The task for InP (zinc blende) is to find the biaxial strain in the (001) plane that brings its maximum zone-centre phonon frequency without LO shift to 305 cm⁻¹, within 1 cm⁻¹, using LDA calculations in SIESTA 5.4.2. Only -2, -1, 0, +1 and +2 % are available as settings for the runs.

Run 1, at 0 %, comes out at 308 cm⁻¹. The value lies above the target. Since one run cannot tell which direction helps, a second is made at +1 %, with 305 cm⁻¹. Close enough to 305 cm⁻¹. Done after two runs.